For CuInS2 (I-42d), the pressure is adjusted until the calculated lattice parameter c lies within 0.0100 Å of 11.0644 Å. All runs use r2SCAN in VASP. The set of permitted settings is restricted to 0, 1.5, 3, 4.5 and 6 GPa.

Run 1: at 0 GPa, result 11.1375 Å.

The setting 1.5 GPa is chosen next, since the value so far is too high and pressure usually shortens the lattice parameters. The calculation at 1.5 GPa gives 11.0683 Å. The tolerance is met, and no further runs are needed. The search took two runs.